The share of I replaced by Br is sought at which Zn2PI (P3m1) has a density of 4.428 g/cm³ (tolerance 0.020 g/cm³). Runs are done with r2SCAN in VASP. Only 0, 33.3, 66.7 and 100 % are available as settings for the runs.

The first run, at 100 %, gives 4.177 g/cm³. Setting 33.3 % was chosen next. The first run, at the end of the available range, had given a value below the target, which leaves only settings on one side. The run with 33.3 % gives 4.434 g/cm³.

This is within tolerance of the target, and the search ends. From the runs, the setting for exactly 4.428 g/cm³ is estimated by interpolation at about 34.9 %.